Which of these 12 crystals of four elements has a minimum direct gap of 1.2 eV, within 0.1 eV? The minimum direct gap is calculated for one candidate at a time with EV93 in VASP. All structures had been relaxed with r2SCAN before these calculations.

Already known for all candidates is the mean atomic mass, listed below.

```
candidate    structure  mean atomic mass (u)
Hf2SiGeO8        I-4m2                  48.8
MgGeSnS3          P3m1                  52.0
CdHg2SeS2       Cmc2_1                 109.4
CuBC4N4          P-43m                  17.8
MgCdSnS3          P3m1                  58.6
AlGaCu2S4          I-4                  44.0
ZnCd4Te3Se2        R3m                 105.6
Ga2CuAgO4        P-6m2                  46.9
Zr2Hf2SeS7          Cm                  70.2
La2MgSiO6          R-3                  42.6
Zn2CdHgS4          R3m                  71.5
Mg2CdSeS2       Cmc2_1                  50.7
```

For crystals of four elements, the mean atomic mass and the minimum direct gap have mostly moved in opposite directions in earlier results. So we pick candidates with that in mind.

1. The search opens with Hf2SiGeO8, whose minimum direct gap is 5.5 eV.
2. That is above the target. A crystal with a higher mean atomic mass should help, so CdHg2SeS2 (109.4 u) is next, giving 0.5 eV.
3. Drawing a straight line through the last two results, the target should lie near a mean atomic mass of 100.9 u. The closest remaining candidate is ZnCd4Te3Se2 (105.6 u), which gave 0.9 eV.
4. Since the result is too low, we turn to Zn2CdHgS4, which has a lower mean atomic mass (71.5 u). It gives 1.3 eV.

This is the one. No further candidates are needed.